## Matching a target density within a set of crystals that contain antimony

Target: a density of 5.797 g/cm³, within 0.090 g/cm³, among 12 crystals that contain antimony. Each candidate is calculated in turn with PET-OMAD-S+D3(BJ) in UPET.

Known in advance for all candidates is the mean atomic mass, given in the following table.

```
candidate    structure  mean atomic mass (u)
Al2GaInSb4          Cm                  90.7
In5SbP4            R3m                  82.0
Sb2Te2S            R3m                 106.2
SrHfSb2Te2        P4mm                 127.5
In2SbP            P3m1                  95.6
Al2In2Sb3As       Cmm2                  90.5
Sb4Te3Se3         C2/m                 110.7
TaSbO5            I4mm                  54.7
BiSbTeSe2         C2/m                 123.3
BiSbS3             R3m                  85.4
BiSb3Te2Se4        R3m                 114.5
AlIn2Sb3        C222_1                 103.7
```

The choice was guided by earlier results for crystals that contain antimony: where the mean atomic mass is higher, the density is mostly higher as well. First candidate: SrHfSb2Te2. Result: 8.094 g/cm³. The value lies above the target. A lower mean atomic mass is therefore sought, and BiSbS3, at 85.4 u, gives 6.119 g/cm³. Linear estimate: a mean atomic mass of about 78.5 u. Nearest remaining candidate: In5SbP4, at 82.0 u. Result: 5.190 g/cm³. No crystal was found after three runs. A mean atomic mass between 82.0 u and 85.4 u is indicated by the results and by the rule that guided the search. No untried candidate lies in this interval. The nearest value obtained was 6.119 g/cm³, for BiSbS3.